Band gap of AlN (zinc blende) as a function of thickness of a film with (110) faces

Target: a band gap of 3.87 eV for AlN (zinc blende), within 0.02 eV. Setting varied: thickness of a film with (110) faces. Method: HSE06@PBE in GPAW. Before these calculations, all structures had been relaxed with r2SCAN. The data set covers 6.2, 10.8, 15.5 and 20.1 Å and no other settings.

At 15.5 Å, the first run gives 4.08 eV. This is above the target, and the direction is not yet known. The next run is at 10.8 Å and gives 3.88 eV. This matches the target of 3.87 eV within the tolerance. The search stops after two runs.